Calculations with PET-OMAD-S in UPET 0.3.1 are used to find a pressure for VB2 (P6/mmm). At that setting, the elastic constant C44 should equal 253.17 GPa within 2.00 GPa. The choice of setting is limited. A run can be made at 0, 5, 10 and 15 GPa only.

The first run, at 0 GPa, gives 234.85 GPa. The value from the first run is too low. That run used the outermost setting, so nothing lies further in that direction. We therefore turn to 5 GPa, and obtain 243.03 GPa.

Drawing a straight line through the last two points, we expect the target near 11.2 GPa. The run at 10 GPa, the nearest setting, gives 254.46 GPa. This is within the tolerance. No further run is needed.

For reference, the runs are listed below in the order in which they were made.

```json
[
  {"pressure (GPa)": 0, "C44 (GPa)": 234.85},
  {"pressure (GPa)": 5, "C44 (GPa)": 243.03},
  {"pressure (GPa)": 10, "C44 (GPa)": 254.46}
]
```